Problem: at which biaxial strain in the (11-20) plane does the minimum direct gap of Zn2SiSnO6 (R3) reach 1.60 eV, within 0.02 eV? We answer this with calculations using PBEsol in VASP. The calculations are limited to the settings 0, +1, +2 and +3 %.

The first run is at 0 %. It gives 2.04 eV. The first setting lies at the end of the range. Its value is too high. So the search continues on the one side that is left, with +2 %. This gives 1.74 eV.

The linear estimate is +2.9 %. Of the available settings, +3 % is nearest. It yields 1.59 eV. The value matches the target within the tolerance. The search is complete after three runs.